Finding the biaxial strain in the (100) plane that gives BaSrHfTiO6 (Pmmm) a chosen volume per atom

This search looks for the biaxial strain in the (100) plane that gives BaSrHfTiO6 (Pmmm) a volume per atom of 13.664 Å³, to within 0.040 Å³. Each run is an r2SCAN calculation in the unnamed plane-wave code. Runs can be made at -2, -1, 0, +1 and +2 % only.

A first calculation at +1 % yields 13.485 Å³. The last result was too low. In general, stretching a crystal usually gives it more volume. This led to +2 % as the next setting, with a result of 13.683 Å³.

The search ends at +2 %. The value there is 13.683 Å³, which meets the target. Interpolating between the runs, exactly 13.664 Å³ corresponds to about +1.90 %.